## Finding the biaxial strain in the (111) plane at which CuPd (CsCl type) reaches a given mean nearest-neighbour distance

At which biaxial strain in the (111) plane does the mean nearest-neighbour distance of CuPd (CsCl type) reach 2.5709 Å, within 0.0020 Å? Calculations with r2SCAN in the unnamed code answer this. The calculations are limited to -1.5, -1, -0.5 and 0 %.

First result: 2.5808 Å, at 0 %. The value so far is too high. Since stretching a crystal usually moves its atoms apart, the next setting is -0.5 %, which gives 2.5704 Å. The target, 2.5709 Å, is met within tolerance, and the search ends. An interpolated setting of about -0.476 % would give exactly 2.5709 Å.